Matching a prescribed formation energy within crystals that contain germanium

Which of 10 crystals that contain germanium has a formation energy of -0.65 eV/atom, to within 0.06 eV/atom? The formation energy is obtained candidate by candidate from PBE calculations in Quantum ESPRESSO. Values of mean nearest-neighbour distance for the candidates, obtained in earlier calculations, are collected in the table below.

| candidate | mean nearest-neighbour distance (Å) |
|---|---|
| TaWGe4 (P4/mmm) | 2.74 |
| Ti3NiPd2Ge3 (Amm2) | 2.50 |
| CsKGeH6O6 (R3) | 1.29 |
| GeSn2Se3 (P-3m1) | 2.94 |
| Ge2SnS3 (I4/mmm) | 2.64 |
| HfGe5N8 (Pm) | 1.87 |
| VW2Si5Ge (I4mm) | 2.60 |
| Zr2Pt2Si3Ge (Pm) | 2.57 |
| MgGeO2 (P2_1/m) | 1.94 |
| TiGeO4 (I4_1md) | 1.92 |

For crystals that contain germanium, previous results show a higher formation energy in most cases where the mean nearest-neighbour distance is larger. This relation directs the search.

The search begins with TiGeO4, whose formation energy comes out as -2.27 eV/atom. Since the result is too low, GeSn2Se3 is chosen next for its larger mean nearest-neighbour distance (2.94 Å). Its calculation yields -0.35 eV/atom. Joining the two latest results by a straight line gives a mean nearest-neighbour distance of roughly 2.78 Å for the target. Among those left, TaWGe4 (2.74 Å) is nearest, and its result is -0.06 eV/atom. The result for TaWGe4 moved away from the target, contrary to the rule of thumb, so the mean nearest-neighbour distance does not determine the outcome alone. The search continues. A result above the target calls for a crystal with a smaller mean nearest-neighbour distance. The next candidate, Ti3NiPd2Ge3 (2.50 Å), gives -0.67 eV/atom. With its result inside the tolerance, this crystal is the one sought, and no further candidates are examined.